The biaxial strain in the (001) plane that gives ThTc2Si2 (I4/mmm) a chosen in-plane stress

The task is to find the biaxial strain in the (001) plane that brings the in-plane stress of ThTc2Si2 (I4/mmm) to 1.290 GPa, within 0.200 GPa. Each run uses optB86b-vdW in VASP. Only the settings -1.6, -0.8, +0.8 and +1.6 % are available for this search.

At +0.8 %, the first calculation gives 0.727 GPa. The current value is too low. It is known that more stretching needs more tensile stress. This points the search to +1.6 %, and the run there gives 1.343 GPa. The run at +1.6 % meets the target of 1.290 GPa with 1.343 GPa, after two runs in all. An interpolation between the runs puts the exact value of 1.290 GPa near +1.531 %.